This section asks which of 11 films with (10-10) faces reaches a density of states near the Fermi level of 0.718 states/eV per atom, to within 0.050 states/eV per atom. Candidates are calculated one by one with PBEsol in VASP.

Earlier calculations provide the mean nearest-neighbour distance of the candidates. The following table summarises them.

| candidate | crystal structure | film | mean nearest-neighbour distance (Å) |
|---|---|---|---|
| ZrTi2(10-10) | P6/mmm | 8.1 Å | 2.707 |
| AlCu(10-10) | R-3m | 4.0 Å | 2.473 |
| ZrV2N3(10-10) | P-3m1 | 5.2 Å | 1.901 |
| PtTe2(10-10) | CdI2 type | 7.0 Å | 2.635 |
| Mg2Sc(10-10) | P6_3/mmc | 5.5 Å | 3.092 |
| NbN(10-10) | NiAs type | 10.1 Å | 2.167 |
| Ba4Mg7Cd(10-10) | – | 11 Å, Cd at the surface | 3.259 |
| ZrRu2(10-10) | P6_3/mmc | 4.4 Å | 2.584 |
| TaN(10-10) | NiAs type | 12.5 Å | 2.178 |
| LiC6(10-10) | P6/mmm | 11.2 Å | 1.511 |
| Tc(10-10) | hcp | 4.7 Å | 2.575 |

Earlier results for films with (10-10) faces point to a relation between mean nearest-neighbour distance and density of states near the Fermi level. A larger mean nearest-neighbour distance mostly comes with a higher density of states near the Fermi level. The search is guided by this relation.

The first candidate is NbN(10-10). Its density of states near the Fermi level comes out as 0.387 states/eV per atom.

Since the result is too low, AlCu(10-10) is chosen next for its larger mean nearest-neighbour distance of 2.473 Å. It yields 0.476 states/eV per atom.

Being below the target, this calls for a candidate with a larger mean nearest-neighbour distance. ZrTi2(10-10), at 2.707 Å, gives 1.728 states/eV per atom.

A straight line through the last two points indicates a mean nearest-neighbour distance of about 2.518 Å, and Tc(10-10), whose mean nearest-neighbour distance of 2.575 Å is the nearest among the rest, returns 1.164 states/eV per atom.

The search closes here without a result. The rule that guided it, applied to the values obtained, calls for a mean nearest-neighbour distance from 2.473 Å to 2.575 Å. No untried candidate lies in that range. Of the crystals computed, AlCu(10-10) came closest, with 0.476 states/eV per atom.